The question here is which of 13 crystals of three elements has a minimum direct gap of 1.66 eV, within 0.20 eV. The minimum direct gap is calculated with GLLB-SC in GPAW 26.7.0, one candidate at a time. The crystal structures had been relaxed beforehand with PBEsol. Below we list the mean atomic mass of all candidates, which is already known.

```
candidate     structure  mean atomic mass (u)
CaHgO2             R-3m                    68
Ti2SnO6            C222                    34
K2AuP              Cmcm                    77
Si2Ge3Sn           C222                    65
ZrNF       half-Heusler                    41
KLiS             P4/nmm                    26
Al2SbAs          Pmn2_1                    63
ZnCdSe2            P3m1                    84
Ga2CdS4             I-4                    54
Mg2HgS3            P3m1                    58
HfTiO4             Cmmm                    48
Cd2SnO4            Pbam                    58
CaCd2Sb2          P-3m1                   102
```

The choice is guided by a trend seen in earlier results for crystals of three elements: a higher mean atomic mass mostly comes with a smaller minimum direct gap. A first calculation for CaCd2Sb2 yields a minimum direct gap of 0.54 eV. The value lies below the target, so the next candidate should have a lower mean atomic mass. We choose K2AuP (77 u) and obtain 2.24 eV. Following a straight line through the previous two results leads to a mean atomic mass of about 86 u, so the next candidate is ZnCdSe2, at 84 u. It gives 1.61 eV. This crystal is the one we were looking for, found after three runs.